We search 12 crystals of the Cu3Au type for an elastic constant C11 of 74 GPa, within 5 GPa, calculating one candidate at a time with PBEsol in GPAW 26.7.0. Earlier calculations provide the mean nearest-neighbour distance for each of the candidates, which we collect in the table below.

| candidate | mean nearest-neighbour distance (Å) |
|---|---|
| LuGa3 | 2.930 |
| TiAl3 | 2.795 |
| TaCd3 | 2.981 |
| ZrAl3 | 2.880 |
| HfAl3 | 2.872 |
| Sc3In | 3.150 |
| CeSn3 | 3.277 |
| Mg3Al | 3.076 |
| LiIn3 | 3.156 |
| Cd3Mo | 2.944 |
| Au3Pd | 2.863 |
| LaPb3 | 3.447 |

Earlier results for crystals of the Cu3Au type show that those with a larger mean nearest-neighbour distance mostly have a lower elastic constant C11, and we use this to guide the choice of the next candidate.

The search starts with Cd3Mo, for which the result is 164 GPa. The result is too high, so we pick CeSn3, which has a larger mean nearest-neighbour distance of 3.277 Å. Its calculation gives 110 GPa. That is too high, so the next candidate should have a larger mean nearest-neighbour distance: LaPb3, with 3.447 Å, which gives 77 GPa. This is the crystal we were looking for, so the search ends here after three runs.